Using VASP with PBEsol, we calculate the effective hole mass of 12 crystals of four elements one by one until one comes to 0.342 mₑ, within 0.070 mₑ. Earlier calculations already provide the band gap for every candidate, listed here.

| candidate | structure | band gap (eV) |
|---|---|---|
| ZrHfPb2O6 | I4mm | 2.150 |
| SrCaCd4P4 | C2/m | 0.806 |
| Cs3P2BrCl8 | C2/m | 1.890 |
| ZrSnPb2O6 | I4/m | 2.236 |
| Mg3Zn3Ga4N8 | C2 | 1.064 |
| ZrSi4GeN8 | F-43m | 2.866 |
| Y3AlInN5 | R3m | 0.945 |
| Cd4Te2SeS | P-42m | 0.419 |
| YAl3P3N | Cm | 1.076 |
| MgSc4ZnSe8 | F-43m | 0.422 |
| LaMgAlO4 | I4mm | 2.371 |
| Y3Al2InN6 | P31m | 1.188 |

The choice is guided by earlier results for crystals of four elements: where the band gap is larger, the effective hole mass is mostly larger as well. First, Cd4Te2SeS: the result is 0.134 mₑ. Since the value is below the target, we turn to SrCaCd4P4, with a larger band gap of 0.806 eV. It returns 0.164 mₑ. This is too low, so the next candidate has a larger band gap: Mg3Zn3Ga4N8, with 1.064 eV. It gives 0.403 mₑ. This crystal falls within the tolerance and is therefore the match. The search took three runs.